For ZrTaNbN3 (Imm2), which biaxial strain in the (001) plane brings the volume per atom to 11.03 Å³, within 0.02 Å³? We calculate it with LDA, using VASP 6.6.1. The available runs are at -1.2, 0, +1.2 and +2.4 % only.

The first calculation is at 0 %, and it gives 10.74 Å³.

So far the result is too low. The physics helps here: stretching a crystal usually gives it more volume. Following that, we run +1.2 % and obtain 10.88 Å³.

Fit a straight line to the last two results and the target lands at roughly +2.5 %. At +2.4 %, the nearest setting, we get 11.02 Å³.

That is within the tolerance, so the search stops here.